### Finding the biaxial strain in the (110) plane that gives Zn2SeS (P-4m2) a chosen mean nearest-neighbour distance

For Zn2SeS (P-4m2), the question is which biaxial strain in the (110) plane brings the mean nearest-neighbour distance to 2.4065 Å within 0.0009 Å. Calculations with Stillinger-Weber in LAMMPS were used to find out. Because the available runs cover just 0, +0.8, +1.6 and +2.4 %, the question can only be answered to the resolution of these settings.

The first run, at 0 %, gives 2.3893 Å.

It is known that stretching a crystal usually moves its atoms apart. As the result up to this point was too low, this pointed towards +1.6 %, which gave 2.4009 Å.

A straight line through the last two runs reaches the target at about +2.37 %. The nearest available setting is +2.4 %, which gives 2.4069 Å.

This is within the tolerance, so the search ended here.